The search determines the thickness of a film with (10-10) faces at which the electron affinity of CdTe (wurtzite) reaches 3.727 eV to within 0.030 eV, using PBE calculations in GPAW. All structures are those obtained by prior relaxation with LDA. The computed data cover only the settings 3.9, 7.9, 11.8 and 15.7 Å.

The first run, at 15.7 Å, gives 3.932 eV. A value above the target at the outermost setting leaves settings on one side only. The next, 7.9 Å, yields 3.724 eV. As this lies within the tolerance, no further runs are needed. The search took two runs.